We want the pressure at which the maximum zone-centre phonon frequency without LO shift of Ba2CaTeO6 (Fm-3m) reaches 723.6 cm⁻¹, within 4.0 cm⁻¹, and we find it with PBE calculations in the unnamed code. We can only run calculations at 0, 3, 6 and 12 GPa, so those are the settings we have to work with.

Our first try is at 12 GPa, and it comes out at 786.2 cm⁻¹.

Starting at an end of the range, we get a value that is too high. That leaves one direction to search in. 3 GPa comes next and gives 726.2 cm⁻¹.

We now hit 723.6 cm⁻¹ within the tolerance, which finishes the search after two runs.